Search over pressure for W2MoS6O3 (Cmmm). Target density: 4.338 g/cm³ ± 0.009 g/cm³. Method PBEsol, program Quantum ESPRESSO 7.5. The available settings are 0, 1, 2 and 3 GPa, and no others can be run.

The starting run, at 0 GPa, yields 4.314 g/cm³.

Current result: too low. Because pressure raises the density, 2 GPa is the setting to try next. The run gives 4.401 g/cm³.

The last two runs put the target at about 0.6 GPa on a straight line. The closest setting, 1 GPa, gives 4.358 g/cm³.

0 GPa and 1 GPa are adjacent settings whose results enclose 4.338 g/cm³. Neither is within tolerance, so the search stops without a match. 1 GPa is nearer, at 4.358 g/cm³. By linear interpolation the target would be reached at about 0.5 GPa.

Runs so far, in the order they were carried out:

| pressure (GPa) | density (g/cm³) |
|---|---|
| 0 | 4.314 |
| 2 | 4.401 |
| 1 | 4.358 |